Ti3VSi2Ge2 (Pmmm): which biaxial strain in the (001) plane gave the in-plane stress we were after

The question was at which biaxial strain in the (001) plane the in-plane stress of Ti3VSi2Ge2 (Pmmm) would reach -2.111 GPa, within 0.200 GPa, and we answered it with PBE calculations in the unnamed code. Only the settings -1.6, -0.8, +0.8 and +1.6 % are admissible for the calculations.

At -0.8 %, the starting point, the calculation gave -1.093 GPa. At this point the value was too high. We knew that more stretching needs more tensile stress, so we moved to -1.6 %, which gave -2.154 GPa. That fell inside the tolerance, and we were done after two runs.